Here I looked for the strain along [0001] under uniaxial stress that gives Al2O3 (R3m) a uniaxial stress of -9.95 GPa, allowing a deviation of 1.00 GPa. All runs used PET-MAD-S 1.6+D3(BJ) in UPET. Keep in mind that we can only run the calculations at -2.4, -1.2, +1.2 and +2.4 %, so the answer has to be one of those settings.

Starting at +1.2 %, the value is 4.79 GPa. The current result is too high, and more stretching needs more tensile stress. Putting those two together, the next setting to try was -1.2 %. It gave -4.82 GPa. Drawing a straight line through the last two results puts the target at roughly -2.5 %. The closest setting I could use is -2.4 %, and it gives -9.89 GPa. That is close enough to -9.95 GPa, so no further runs were needed.